Searching crystals that contain selenium for a target effective hole mass

Task: among 11 crystals that contain selenium, find one whose effective hole mass is 0.24 mₑ, within 0.02 mₑ. Candidates are computed one after another. We use LDA in GPAW 26.7.0 with local orbitals. All structures had been relaxed with r2SCAN+D3(BJ) before this step. Each candidate's minimum direct gap was calculated before. The values are listed here.

| candidate | minimum direct gap (eV) |
|---|---|
| Ga4TeSe3 (P3m1) | 0.4 |
| Mo2SeS3 (Pm) | 1.5 |
| Hf2Sn2SeS7 (P3m1) | 1.2 |
| Bi2As4Te8Se (Cm) | 0.4 |
| Al2SeS (Cm) | 2.1 |
| Ga3SbTe4Se2 (Pm) | 0.6 |
| Ga4TeSe3 (P2/m) | 0.5 |
| As2Se3 (Pnma) | 0.7 |
| GaIn3Se3S (Cm) | 0.4 |
| Ga2SeS (Cm) | 1.6 |
| ScAlSe3 (P3m1) | 1.0 |

We limit the rule to crystals that contain selenium. For these, earlier results show that a larger minimum direct gap mostly means a larger effective hole mass. The next candidate is chosen accordingly. The search begins with Ga4TeSe3 (P3m1). It gives 0.16 mₑ. The value is too low. We choose Ga3SbTe4Se2, whose minimum direct gap is larger, at 0.6 eV. It returns 0.40 mₑ. The last two results define a straight line. It reaches the target at a minimum direct gap of roughly 0.5 eV. The nearest candidate left is Ga4TeSe3 (P2/m), at 0.5 eV, which gives 0.18 mₑ. The search is complete, with no crystal found. The bounds on the minimum direct gap are 0.5 eV and 0.6 eV. They come from the results so far together with the guiding rule. Every untried candidate lies outside them. The closest result belongs to Ga4TeSe3 (P2/m), at 0.18 mₑ.